Calculations with G0W0@r2SCAN in VASP determine the biaxial strain in the (001) plane at which the minimum direct gap of ZrSnPb2O6 (Pmm2) comes to 3.86 eV, within 0.01 eV. Geometries were taken from a prior relaxation with HSE06. The available settings are limited to -1, 0, +1 and +2 %.

The run at +1 % comes first and gives 3.81 eV. Too low, but the direction is not yet known, so the next run is at −1 %. It gives 3.87 eV. This meets the target of 3.86 eV within the tolerance, and the search stops after two runs.